Question: which of 13 films that contain aluminium has a work function of 4.01 eV, within 0.05 eV? The work function is calculated with PBE in GPAW, one candidate at a time. Earlier calculations give the mean nearest-neighbour distance of each candidate:

| candidate | crystal structure | film | mean nearest-neighbour distance (Å) |
|---|---|---|---|
| BaAl4(100) | I4/mmm | 9.1 Å | 2.862 |
| Al2CoNi(110) | Pmm2 | 4.3 Å | 2.458 |
| TiTaAl3Ag(010) | Amm2 | 4.0 Å | 2.736 |
| AlInCu(110) | – | 8 Å, In at the surface | 2.517 |
| Al4P2S3(11-20) | P-6m2 | 7.5 Å | 2.291 |
| ZnAl4Ga4Pt(010) | – | 12 Å, Al at the surface | 2.536 |
| Al3In(100) | I4/mmm | 6.3 Å | 2.952 |
| AlN(110) | rock salt | 4.3 Å | 2.001 |
| Ba6AlIn2As3(010) | – | 8 Å, In at the surface | 3.062 |
| GaAlAs2(110) | P4/mmm | 13.4 Å | 2.618 |
| CaAlSi(11-20) | P-6m2 | 4.2 Å | 2.655 |
| Al3Pt2(0001) | P-3m1 | 10.5 Å | 2.561 |
| Zr3Al(111) | – | 8 Å, Al at the surface | 3.016 |

For films that contain aluminium, earlier results suggest that the work function is mostly smaller where the mean nearest-neighbour distance is larger, so the choice follows the mean nearest-neighbour distance.

Starting with Al3In(100), the calculated work function is 4.34 eV. This is too high. The next candidate should have a larger mean nearest-neighbour distance. Ba6AlIn2As3(010), at 3.062 Å, gives 2.93 eV. Linear estimate: a mean nearest-neighbour distance of about 2.978 Å. Nearest remaining candidate Zr3Al(111) (3.016 Å), result 4.01 eV. This crystal fits the target, so the search stops here.